This brief records a search for the pressure that brings the lattice parameter a of YH2F (P4/mmm) to 4.13 Å, to within 0.01 Å, using vdW-DF-C09 as implemented in SIESTA. The runs were restricted to 0, 1.5, 3 and 6 GPa, and no other settings can be evaluated.

Starting at 0 GPa, the value obtained is 4.23 Å.
At this stage the result is too high. It is known that pressure usually shortens the lattice parameters. The search therefore moves to 3 GPa, where the value is 4.13 Å.
The search is complete after two runs: 3 GPa gives 4.13 Å, meeting the target.